Finding the biaxial strain in the (0001) plane that gives TiCrCN (R3m) a set Fermi velocity

The question is which biaxial strain in the (0001) plane brings the Fermi velocity of TiCrCN (R3m) to 2.403 ×10⁵ m/s, within 0.030 ×10⁵ m/s. Each run uses WC in FLEUR. The structures used here were relaxed with PBEsol in advance. Only the settings -2, -1, 0, +1 and +2 % are available for runs.

The first run, at +1 %, gives 2.626 ×10⁵ m/s. One run cannot tell which way lowers the value. A run at 0 % gives 2.392 ×10⁵ m/s. The result lies within tolerance, and the search is complete after two runs. Between runs, interpolation places exactly 2.403 ×10⁵ m/s near +0.05 %.